At which biaxial strain in the (001) plane does the in-plane stress of GaIn3N4 (Pm) reach 1.34 GPa, within 0.20 GPa? This is answered by calculations with CHGNet 0.3.0+D3(BJ) in the chgnet package. We can perform runs at -1.5, -0.75, +0.75 and +1.5 %, but at no other settings.

A first calculation at -0.75 % returns -1.11 GPa. Because more stretching needs more tensile stress, a result that is too low tells us which side to search next. The protocol takes +0.75 % and obtains 0.98 GPa. The last step was not yet far enough. The next setting, +1.5 %, lies beyond it and gives 1.95 GPa. The target of 1.34 GPa lies between the results for +0.75 % and +1.5 %, which are neighbouring settings, but neither result is within the tolerance. The closest is +0.75 %, with 0.98 GPa. A straight line between the two results reaches the target at about +1.03 %.